**Search for the share of Ni replaced by Pd that gives In2Ni4CuAg (Pm) the wanted density**

Using the unnamed code with PBEsol, a series of runs for In2Ni4CuAg (Pm) was made to locate the share of Ni replaced by Pd that gives a density of 10.816 g/cm³ to within 0.060 g/cm³. Only the settings 0, 37.5, 62.5, 75 and 100 % were accessible in the calculations.

Starting at 75 %, the calculation yields 10.682 g/cm³.

Because the value is too low and one point alone gives no direction, the next run is placed at 37.5 %. It yields 10.248 g/cm³.

Going the other way, to 100 %, yields 10.992 g/cm³.

For the neighbouring settings 75 % and 100 %, the results lie on either side of 10.816 g/cm³, yet neither is close enough. The search therefore ends without a match. The nearest result, 10.682 g/cm³, belongs to 75 %, and a linear estimate puts the target at about 86 %.